We want to find the thickness of a film with (11-20) faces at which GaCdSbSe (R3m) has a mean nearest-neighbour distance of 2.537 Å, give or take 0.001 Å. To find it, we run PET-OMAD-S calculations in UPET. The available settings are limited to 6.5, 10.8, 15.1 and 19.4 Å.

The first calculation is done at 10.8 Å. It comes out at 2.531 Å. Since the value is too low and one run shows no direction, we add a run at 19.4 Å. It comes out at 2.540 Å.

Between 10.8 Å and 19.4 Å the value passes the target. Trying 15.1 Å, inside that range, we get 2.537 Å. The result is close enough to the target, so we are done after three runs.